The question was which of 12 crystals that contain molybdenum had a formation energy of −0.110 eV/atom, within 0.020 eV/atom. The formation energy was calculated for one candidate at a time with PBEsol in VASP 6.6.1. Below, each candidate is listed with its mean nearest-neighbour distance, taken from earlier calculations.

| candidate | structure | mean nearest-neighbour distance (Å) |
|---|---|---|
| NbWMo | I4mm | 2.735 |
| Ti4MoAs4C | P3m1 | 2.467 |
| W2Mo2Si7Ge | Pm | 2.590 |
| CrWMo2B16 | P-1 | 1.847 |
| TiMo | P2_1/m | 2.627 |
| MnMoP2 | P-3m1 | 2.327 |
| ReWMoO9 | P3m1 | 1.879 |
| Co2NiMo2Si4 | P3m1 | 2.313 |
| MoSiGe | P4/nmm | 2.597 |
| Ti2TaMo3 | Cmmm | 2.666 |
| Pt3Ir5WMo7 | Pm | 2.696 |
| ZrMo | CsCl type | 2.858 |

Earlier results for crystals that contain molybdenum showed that those with a larger mean nearest-neighbour distance mostly had a higher formation energy, and this guided the choice of candidates.

1. For the first candidate, Co2NiMo2Si4, the result was −0.254 eV/atom.
2. Since the value fell short of the target, the next candidate was MnMoP2, with a larger mean nearest-neighbour distance of 2.327 Å. Its result was −0.653 eV/atom.
3. The result for MnMoP2 moved away from the target, against the rule of thumb, so the mean nearest-neighbour distance was not all that counted. A candidate with a larger mean nearest-neighbour distance was needed because the result was too low. Ti2TaMo3, with 2.666 Å, gave −0.086 eV/atom.
4. The straight line through the last two points reached the target at a mean nearest-neighbour distance near 2.652 Å. The next candidate was therefore TiMo, whose mean nearest-neighbour distance is 2.627 Å. It gave −0.099 eV/atom.

As this crystal met the target of −0.110 eV/atom, it was taken as the result of the search.